Target: a volume per atom of 26.2 Å³ ± 0.4 Å³. Candidates: 8 crystals of two elements. Method: r2SCAN, VASP 6.6.1, one candidate per run.

Already available for all candidates is the mean atomic mass, tabulated below.

```
candidate          mean atomic mass (u)
Te2S3 (P-3m1)                        70
CaI (WC type)                        83
Ti3Al (P-6m2)                        43
BBi (P6_3/mmc)                      110
YCu (CsCl type)                      76
NaF (zinc blende)                    21
Te3S (Cu3Au type)                   104
SnO2 (rutile)                        50
```

Within crystals of two elements, the mean atomic mass and the volume per atom have so far tended to rise together, those with a higher mean atomic mass mostly having a larger volume per atom. This informs the selection.

The first candidate is Ti3Al, and its volume per atom comes out at 17.1 Å³. Below target. Next: CaI, higher mean atomic mass (83 u). Result: 33.5 Å³. Estimate (straight line through the last two results): mean atomic mass about 65 u. Nearest remaining: Te2S3 (70 u). Result: 26.2 Å³. This is the crystal that was sought, and the search ends.